For MgCdTe2 (R3m), we seek the biaxial strain in the (0001) plane that brings the minimum direct gap to 2.197 eV, allowing a deviation of 0.006 eV. The values come from VASP calculations with HSE06. Relaxation of the crystal structures had been carried out with PBEsol before the present calculations. Calculations are available at -0.75, 0, +0.75 and +1.5 % and at no other settings.

At 0 %, the starting point, the result is 2.184 eV. With only one value, and that one below the target, the direction of the next step is not yet known. A run at +0.75 % is therefore added, giving 2.147 eV. Going in the opposite direction, to -0.75 %, gives 2.198 eV, since the previous step had led the wrong way. This lies within the tolerance of the target, and the search ends after three runs.